Our task is to find the share of Sb replaced by As for which the lattice parameter b of In4Sb3P (Pmm2) comes to 8.7243 Å, allowing a deviation of 0.0200 Å. The calculations are done with PBE in SIESTA. Runs were not possible at arbitrary settings. We could use 0, 33.3, 66.7 and 100 % and no others.

Our first calculation is at 0 %. The result is 9.1943 Å. With the starting setting at one extreme and its result too high, the remaining options all lay in one direction. Following that direction, 66.7 % was run next and gave 8.8804 Å.

The last two runs define a straight line, and it meets the target at about 100 %. Since 100 % is the nearest setting we can use, we run there and find 8.7126 Å. This meets the target within the tolerance, and the search stops here. All together, three runs were made.